Tuning the mean nearest-neighbour distance of CsYCdSe3 (Cmcm) by biaxial strain in the (010) plane

Which biaxial strain in the (010) plane gives CsYCdSe3 (Cmcm) a mean nearest-neighbour distance of 2.8598 Å, within 0.0010 Å? Runs with PBE in VASP settle it. The search is limited to -2, -1, 0, +1 and +2 %, as runs at other settings are not possible.

At 0 % the result is 2.8645 Å. So far the result is too high. Because stretching a crystal usually moves its atoms apart, the search moves to -2 %, which gives 2.8539 Å. The last two results, joined by a straight line, hit the target at about -0.9 %. A run at -1 %, the nearest setting, gives 2.8592 Å. Close enough to the target. Search finished after three runs.